# BN (zinc blende): finding the share of N replaced by As for a given lattice parameter a

The lattice parameter a of BN (zinc blende) is to be brought to 4.275 Å, within 0.060 Å, by choosing the share of N replaced by As. Each run is a PBE calculation in CP2K. The available settings are 0, 25, 50, 75 and 100 %. Runs cannot be performed anywhere else.

We start at 25 % and obtain 3.973 Å. Too low, but the direction cannot be judged from one point. A second run at 0 % gives 3.629 Å. A straight line through the two latest results meets the target near 47 %, so the next run is at 50 %: 4.264 Å. That is close enough to the target, so we stop here.